Which of 12 crystals that contain phosphorus has a formation energy of -0.2698 eV/atom, within 0.0300 eV/atom? To answer this, we calculated the formation energy of the candidates one at a time, with LDA in CP2K 2026.2.

For each candidate we already had the mean atomic mass, as shown in the following table.

<table>
<tr><th>candidate</th><th>mean atomic mass (u)</th></tr>
<tr><td>Ni2AsP (P-6m2)</td><td>55.82</td></tr>
<tr><td>In4AsP3 (R3m)</td><td>78.39</td></tr>
<tr><td>Ga3SbAsP (P3m1)</td><td>72.80</td></tr>
<tr><td>Al4AsP3 (Pm)</td><td>34.47</td></tr>
<tr><td>MgInP2C2 (Pmm2)</td><td>37.52</td></tr>
<tr><td>AlB5P2N4 (Cm)</td><td>16.58</td></tr>
<tr><td>Ga3In2As4P (R3m)</td><td>76.95</td></tr>
<tr><td>Al5GaAs3P3 (P3m1)</td><td>43.53</td></tr>
<tr><td>In2SbP (R3m)</td><td>95.59</td></tr>
<tr><td>AlSb2PTe5 (P3m1)</td><td>104.39</td></tr>
<tr><td>Mg2PCl (P-6m2)</td><td>28.76</td></tr>
<tr><td>Ga3AsP2 (P3m1)</td><td>57.67</td></tr>
</table>

Since earlier work on crystals that contain phosphorus found that a higher mean atomic mass usually accompanies a higher formation energy, the candidates were chosen with this in mind. The search opened with Al5GaAs3P3, which gave -0.5257 eV/atom. As that fell short of the target, Ga3AsP2 followed, a crystal with a higher mean atomic mass (57.67 u), and it gave -0.3855 eV/atom. A straight line through the last two results puts the target at a mean atomic mass of about 69.34 u. Of the remaining candidates, Ga3SbAsP comes nearest with 72.80 u, and it gave -0.2454 eV/atom. That matches the target of -0.2698 eV/atom, and the search was complete.